At which biaxial strain in the (0001) plane does the minimum direct gap of MgSiN2 (R3m) come to 1.917 eV, to within 0.030 eV? Calculations with SCAN in VASP 6.6.1 are used to answer this. Calculations are available only at the following settings: -1.5, 0, +1.5 and +3 %.

At 0 %, the initial calculation yields 2.108 eV. The result lies above the target. To establish the direction of the trend, a second run is performed at +3 %, with the result 1.726 eV. A linear estimate based on the last two results places the target near +1.5 %. The closest setting that can be used is +1.5 %, and it yields 1.924 eV. The result is within the tolerance, so no further run is needed. In total, three runs were made.